The search here runs through 10 crystals of space group P4mm that contain tungsten, looking for a maximum zone-centre phonon frequency without LO shift of 276.2 cm⁻¹ within 10.0 cm⁻¹. Each candidate is calculated in turn with PET-OMat-S, using UPET. The table below lists the mean nearest-neighbour distance of each candidate, taken from earlier calculations.

```
candidate  mean nearest-neighbour distance (Å)
Zr2TaWN2                                2.2446
HfWMo2N2                                2.1750
Hf2TaWN2                                2.2477
Hf2CrWN2                                2.1686
Nb2CrWN2                                2.1309
Ta2CrWN2                                2.1523
Ti2TaWN2                                2.1905
TiNiCuW                                 2.5522
HfCrW2N2                                2.1376
TiNiRuW                                 2.5468
```

Among crystals of space group P4mm that contain tungsten, a larger mean nearest-neighbour distance has mostly gone together with a lower maximum zone-centre phonon frequency without LO shift in earlier results, and that pattern guides the search.

Starting with Hf2TaWN2, the calculation gives 491.7 cm⁻¹. Too high, then. Next is TiNiRuW, whose mean nearest-neighbour distance of 2.5468 Å is larger, and it yields 269.1 cm⁻¹. This is the crystal the search was looking for, found after two runs.